### The minimum direct gap of crystals of three elements: a search for a given value

Which of 14 crystals of three elements has a minimum direct gap of 3.061 eV, within 0.100 eV, is examined here with r2SCAN+rVV10 in VASP 6.6.1, the minimum direct gap being calculated for one candidate at a time. The calculations were carried out on structures that had already been relaxed with rVV10. Each candidate's mean atomic mass, already known, is given in the table below.

| candidate | structure | mean atomic mass (u) |
|---|---|---|
| WTeSe | P-3m1 | 130 |
| AlBN2 | Pmma | 16 |
| HfIn2Se3 | P2_1/m | 108 |
| ZrPtS4 | P2/m | 69 |
| GeSb2Te4 | R3m | 118 |
| WMo3S12 | Pm | 54 |
| AlB3N4 | P-6m2 | 14 |
| GeBi2Te4 | R3m | 143 |
| GeSnO2 | Pmn2_1 | 56 |
| WMo3Se12 | Pm | 89 |
| In2SiS3 | P-1 | 59 |
| WMo3O12 | Pm | 41 |
| MoTeSe | P-3m1 | 101 |
| WTeSe | P6_3mc | 130 |

Earlier results indicate that, within crystals of three elements, the minimum direct gap mostly falls as the mean atomic mass rises: those with a higher mean atomic mass have a smaller minimum direct gap. The search was directed on this basis.

The first candidate is ZrPtS4, for which a minimum direct gap of 1.042 eV is obtained.

The value is too low, and AlB3N4, having a lower mean atomic mass of 14 u, is therefore examined. It gives 3.036 eV.

This crystal meets the target within the tolerance and is thus the one being looked for.